Using PET-OMAD-S in UPET 0.3.1, we calculate the entropy at 298 K of 12 crystals of three elements one by one until one comes within 1.00 J/(K·mol of atoms) of 12.92 J/(K·mol of atoms). From previous calculations, we already know the volume per atom of every candidate. They are listed below.

```
candidate              volume per atom (Å³)
Y3InAg2 (P-3m1)                      23.864
HfPdPb (half-Heusler)                21.502
ScGaN2 (Cm)                          12.389
BaPb3F8 (Pm-3m)                      17.698
Zn2TeS (R3m)                         23.485
GaBN2 (P-4m2)                         8.359
GaAlN2 (P-4m2)                       10.930
LiBeAs (P4/nmm)                      14.103
MgCuBi (half-Heusler)                21.169
CsK3Br4 (Pm-3m)                      38.825
Ca4Te3Se (Pm-3m)                     29.726
HfTiB4 (Pmmm)                         9.114
```

For crystals of three elements, earlier results suggest that the volume per atom and the entropy at 298 K tend to rise together: a larger volume per atom mostly means a higher entropy at 298 K. That guides which candidate to try. First up is MgCuBi, with an entropy at 298 K of 38.91 J/(K·mol of atoms). The result is above the target, so we move to a smaller volume per atom and try GaBN2, at 8.359 Å³. It gives 10.20 J/(K·mol of atoms). From the last two results, a straight line suggests a volume per atom of about 9.573 Å³. Among the remaining crystals, HfTiB4 with 9.114 Å³ is closest. It gives 12.31 J/(K·mol of atoms). HfTiB4 meets the target with 12.31 J/(K·mol of atoms), close enough to 12.92 J/(K·mol of atoms). That took three runs.